The question for this entry: at which biaxial strain in the (001) plane does the density of LaAl2BiO6 (P4_2/mcm) reach 7.749 g/cm³, within 0.010 g/cm³? We answer it with r2SCAN calculations in VASP. Runs are possible only at -3, -2, -1 and 0 %.

The first run, at 0 %, gives 7.658 g/cm³. Our last value was too low, and since stretching a crystal usually lowers its density, we know where to look next. The run at -2 % gives 7.835 g/cm³. Drawing a straight line through the last two points puts the target near -1.0 %. So we go to -1 %, which gives 7.747 g/cm³. That is within the tolerance, so the search ends here.